# Adjusting the strain along [1-100] under uniaxial stress to reach a set mean nearest-neighbour distance in AlGa3In2N6 (P31m)

Using r2SCAN in the unnamed code, we determined the strain along [1-100] under uniaxial stress required for the mean nearest-neighbour distance of AlGa3In2N6 (P31m) to equal 1.9495 Å within 0.0007 Å. Runs are available at -3, -1.5, 0, +1.5 and +3 % and at no other settings.

An initial calculation at +3 % returned 1.9533 Å. The next setting, 0 %, was selected on physical grounds: the value so far was too high, and stretching a crystal usually moves its atoms apart. This run gave 1.9494 Å. This meets the target: at 0 %, the value is 1.9494 Å, reached after two runs.